Biaxial strain in the (0001) plane needed to reach a target mean nearest-neighbour distance in ScInN2 (R-3m)

Using PBEsol in VASP, we determine at which biaxial strain in the (0001) plane the mean nearest-neighbour distance of ScInN2 (R-3m) comes to 2.2897 Å, within 0.0020 Å. The runs were limited to -1, 0, +1 and +2 %, and any answer has to be chosen from among these settings.

A first calculation at 0 % yields 2.2684 Å. The value so far is too low. Since stretching a crystal usually moves its atoms apart, the next setting to try is +2 %, which gives 2.2910 Å.

That result is close enough to the target of 2.2897 Å, and no further runs are needed. An interpolation between the runs puts the exact value of 2.2897 Å at about +1.88 %.